# Searching among crystals that contain aluminium for a target minimum direct gap

The task is to find, among 9 crystals that contain aluminium, a crystal whose minimum direct gap is 1.730 eV, within 0.080 eV. Each candidate is calculated in turn with PBE+D3(BJ) as implemented in GPAW. For each candidate, the mean nearest-neighbour distance from earlier calculations is given in the table below.

```json
[
  {"candidate": "AlCuI4", "structure": "C2/m", "mean nearest-neighbour distance (Å)": 2.7615},
  {"candidate": "Al8Se5S3", "structure": "Cm", "mean nearest-neighbour distance (Å)": 2.3769},
  {"candidate": "AlGa2InTe4", "structure": "P3m1", "mean nearest-neighbour distance (Å)": 2.6351},
  {"candidate": "AlGa3P4", "structure": "P-43m", "mean nearest-neighbour distance (Å)": 2.3659},
  {"candidate": "LiAlCl4", "structure": "P-4m2", "mean nearest-neighbour distance (Å)": 2.3273},
  {"candidate": "AlGa3P4", "structure": "Pmm2", "mean nearest-neighbour distance (Å)": 2.3671},
  {"candidate": "AlGa2P3", "structure": "P3m1", "mean nearest-neighbour distance (Å)": 2.3689},
  {"candidate": "AlH3O3", "structure": "P2_1/c", "mean nearest-neighbour distance (Å)": 1.1118},
  {"candidate": "AlPS4", "structure": "P-42c", "mean nearest-neighbour distance (Å)": 2.1064}
]
```

The choice of the next candidate follows a tendency seen in earlier results for crystals that contain aluminium, where a larger mean nearest-neighbour distance mostly goes with a smaller minimum direct gap.

1. A first calculation for AlGa2InTe4 yields 0.608 eV.
2. With the result below the target, we continue with LiAlCl4, whose mean nearest-neighbour distance is smaller at 2.3273 Å. It gives 1.830 eV.
3. The last two results define a straight line that reaches the target at a mean nearest-neighbour distance of about 2.3525 Å. The nearest candidate still available is AlGa3P4 (P-43m), with 2.3659 Å, and its result is 1.714 eV.

This value agrees with the target of 1.730 eV within the tolerance, so this crystal is the one looked for.